Which of 11 crystals that contain carbon has a density of 12.83 g/cm³, within 0.40 g/cm³? We calculate the density with PBE in the unnamed code, one candidate at a time. The table lists the mean atomic mass of each candidate, which we already know.

| candidate | structure | mean atomic mass (u) |
|---|---|---|
| Ta2C | Fd-3m | 124.64 |
| Ta3CN2 | Amm2 | 97.15 |
| SiC | P-6m2 | 20.05 |
| SnC | P6_3mc | 65.36 |
| GeSnC14 | P-42m | 22.47 |
| TaNbC2 | R-3m | 74.47 |
| WC | wurtzite | 97.93 |
| YRh3C | Pm-3m | 81.93 |
| Zr3Al2W3C4 | P-3m1 | 77.27 |
| Mn3SnC | R-3m | 59.11 |
| TaSi2SnC2 | P3m1 | 63.31 |

The choice follows a trend seen in earlier results for crystals that contain carbon. Those with a higher mean atomic mass mostly have a higher density.

We begin the search with TaNbC2 and obtain 10.99 g/cm³. The value is too low. Next comes YRh3C, whose mean atomic mass of 81.93 u is higher, and it gives 9.37 g/cm³. The value for YRh3C departs from the target, against expectation. We keep in mind that the mean atomic mass is only a guide, and go on. We need a higher value, so we choose WC, with a higher mean atomic mass of 97.93 u. Its result is 12.83 g/cm³. The result lies within the tolerance of the target, which makes this the crystal we seek.